The task is to pick from 8 films that contain caesium the one whose electron affinity is 0.77 eV, to within 0.08 eV. Each candidate in turn is calculated with PBEsol, using VASP 6.6.1.

From earlier calculations, the candidates have these band gaps:

\begin{tabular}{lrrr}
\hline
candidate & crystal structure & film & band gap (eV) \\
\hline
CsF(110) & rock salt & 8.5 Å & 4.43 \\
Cs2HfS3(010) & P2\_1/m & 7.7 Å & 2.51 \\
Cs2Pt3Se2S2(110) & Fmm2 & 5.6 Å & 0.29 \\
Cs2NaFeF6(110) & Fm-3m & 9.2 Å & 0.83 \\
CsTlICl(110) & P4mm & 10.3 Å & 2.74 \\
CsRbO2(100) & Imm2 & 6.3 Å & 0.71 \\
CsBr(110) & CsCl type & 6.0 Å & 4.00 \\
CsCdBr3(10-10) & P6\_3/mmc & 6.6 Å & 3.21 \\
\hline
\end{tabular}

Earlier results for films that contain caesium link the two properties: a larger band gap usually means a smaller electron affinity. We use this to choose.

The first calculation, for CsBr(110), gives an electron affinity of 1.29 eV.

We need to come down, so we choose CsF(110), whose band gap is larger, at 4.43 eV. This gives 0.76 eV.

This crystal fits. No further candidate is needed.